### Finding a match for a given mean nearest-neighbour distance in crystals that contain germanium

Which of these 11 crystals that contain germanium has a mean nearest-neighbour distance of 2.0226 Å, within 0.0300 Å? We calculate the mean nearest-neighbour distance one candidate at a time, using SevenNet-0 in SevenNet 0.13.0. The table lists the known mean atomic mass of each candidate.

| candidate | mean atomic mass (u) |
|---|---|
| GeS2 (I-42d) | 45.58 |
| CoSiGe (P4/nmm) | 53.22 |
| Si3Ge3Sn4 (R3m) | 77.70 |
| MgZnGe2O4 (P3m1) | 37.37 |
| GeC (rock salt) | 42.32 |
| Si5Ge2PbC4 (P3m1) | 45.08 |
| Hf3GeO8 (C2) | 61.34 |
| NiPt5Si5Ge (Pm) | 103.93 |
| Cu6GeSn (Pmm2) | 71.58 |
| Na2ZnGeO4 (C222_1) | 31.00 |
| GeSn (zinc blende) | 95.67 |

In earlier results for crystals that contain germanium, mean atomic mass and mean nearest-neighbour distance mostly rise together. A higher mean atomic mass points to a larger mean nearest-neighbour distance. The next candidate is picked on that basis.

The first run is on GeS2. It gives 2.2512 Å.

Too high. We choose Na2ZnGeO4, with a lower mean atomic mass of 31.00 u. It gives 1.9338 Å.

The last two results, on a straight line, point to a mean atomic mass of about 35.08 u. MgZnGe2O4 (37.37 u) is nearest and gives 2.0261 Å.

That matches the target of 2.0226 Å. This is the crystal sought.